For TaNb3Co8 (R3m), I need the biaxial strain in the (0001) plane that brings the strain normal to the plane to -3.989 %, within 0.400 %. The runs use CHGNet 0.3.0 in the chgnet package. My choice is limited to -3, -1.5, +1.5 and +3 %.

The first run, at +1.5 %, gives -1.950 %. Current result: too high. Because a crystal that is stretched in a plane usually gets thinner across it, the next setting is +3 %. It gives -3.858 %. This result is within the tolerance, so no further runs are needed.